Let's find the pressure at which the lattice parameter a of Mg (hcp) hits 3.065 Å, within 0.008 Å. We use the unnamed code with r2SCAN for each run. The list of possible settings is short: 0, 2, 4, 6 and 8 GPa. Nothing outside that list can be run.

First we try 0 GPa. The result is 3.194 Å. Here the physics tells us where to go: pressure usually shortens the lattice parameters. Our value is too high, so we step to 2 GPa and get 3.145 Å. If we draw a straight line through the last two points, it hits the target near 5.3 GPa. So we run at 6 GPa, the closest available setting, and get 3.067 Å. This is close enough to 3.065 Å, and we can stop after three runs.